# BAs (zinc blende): adjusting the biaxial strain in the (110) plane to set the density

To find the biaxial strain in the (110) plane at which BAs (zinc blende) has a density of 5.14 g/cm³ (within 0.02 g/cm³), I ran r2SCAN calculations in VASP 6.6.1. Calculations can only be done at -1, 0, +1 and +2 %.

Starting at -1 %, the result is 5.28 g/cm³.

So far the value is too high. The next setting follows from the fact that stretching a crystal usually lowers its density, which points to 0 %. Its result is 5.19 g/cm³.

Linearly, the last two runs point to about +0.6 %. The nearest setting is +1 %, and the calculation there gives 5.10 g/cm³.

The search ends without a match. The results for 0 % and +1 %, which are adjacent settings, bracket 5.14 g/cm³, yet both miss the tolerance. Best is +1 % with 5.10 g/cm³, and interpolating linearly gives about +0.6 %.